Task: among 11 crystals of space group Amm2, find one with a formation energy of −2.407 eV/atom ± 0.100 eV/atom. Candidates are calculated one by one with SCAN in VASP. The candidates are listed with their known mean atomic masses:

| candidate | mean atomic mass (u) |
|---|---|
| Si4GeC3 | 27.6 |
| MgCd3O4 | 53.2 |
| KNbO3 | 36.0 |
| Zr2TiTaN2 | 73.2 |
| KYSn2O6 | 46.1 |
| KLaTi2O6 | 37.0 |
| GePb4C3 | 117.2 |
| MgZnCd2O4 | 47.3 |
| TaSbO5 | 54.7 |
| BaCaZr2O6 | 45.6 |
| In4Sb3As | 112.4 |

For crystals of space group Amm2, a higher mean atomic mass has mostly been found together with a higher formation energy in earlier results. The next candidate was selected on this basis.

The first candidate is MgZnCd2O4. Its formation energy comes out as −1.703 eV/atom. Above target, hence a candidate with a lower mean atomic mass: KNbO3 (mean atomic mass 36.0 u) gives −2.729 eV/atom. A straight line through the last two results puts the target at a mean atomic mass of about 39.5 u. Of those left, KLaTi2O6 comes nearest (37.0 u) and gives −3.450 eV/atom. KLaTi2O6 does not follow the rule of thumb: its result moved away from the target. Factors besides the mean atomic mass matter. Search continued. To raise the value, KYSn2O6 is calculated (mean atomic mass 46.1 u, higher): −2.363 eV/atom. With this result the search ends, since this crystal is the one being looked for.